My question here is simple: what biaxial strain in the (0001) plane brings the density of GaInSb2 (P3m1) to 5.437 g/cm³, give or take 0.020 g/cm³? To find out, I ran rSCAN calculations in VASP. I could only run the calculations at -2, -1, +1 and +2 %, so the answer has to come from those settings.

I began with +2 %, which gives 5.356 g/cm³.

So far the value was too low. It is well established that stretching a crystal usually lowers its density, so the next setting to try was -1 %, and it gave 5.614 g/cm³.

The linear estimate from the last two runs is about +1.1 %. The nearest setting I can use is +1 %, which gives 5.442 g/cm³.

This falls within the tolerance, and I stopped there.